# Required pressure for a given mean nearest-neighbour distance of HfN (NiAs type)

Goal: find the pressure that brings the mean nearest-neighbour distance of HfN (NiAs type) to 2.223 Å within 0.002 Å, using PET-OMAD-S calculations in UPET. The settings open to me are 0, 5, 10 and 15 GPa. Nothing in between can be run.

The first run, at 0 GPa, gives 2.248 Å. It is known that pressure usually brings the atoms closer together. The value I have is too high, so I stepped to 10 GPa on the appropriate side and obtained 2.222 Å. This is close enough to the target of 2.223 Å, and the search ends after two runs.